The question considered here is which biaxial strain in the (001) plane brings the mean nearest-neighbour distance of Si5GeN8 (I-4) to 1.749 Å, to within 0.001 Å. It is answered by calculations in UPET with PET-OMat-S+D3(BJ). Runs were possible at -0.8, 0, +0.8 and +1.6 % only, and the discussion below is confined to these settings.

A first run is made at +1.6 %, yielding 1.757 Å.

At +0.8 %, the calculation gives 1.753 Å. This setting was selected because the preceding value was too high and because stretching a crystal usually moves its atoms apart.

Drawing a straight line through the two most recent results, the target would be met at approximately 0.00 %. The calculation is therefore made at 0 %, the nearest available setting, and gives 1.748 Å.

With this result, the target of 1.749 Å is met within the tolerance, and the search concludes after three runs.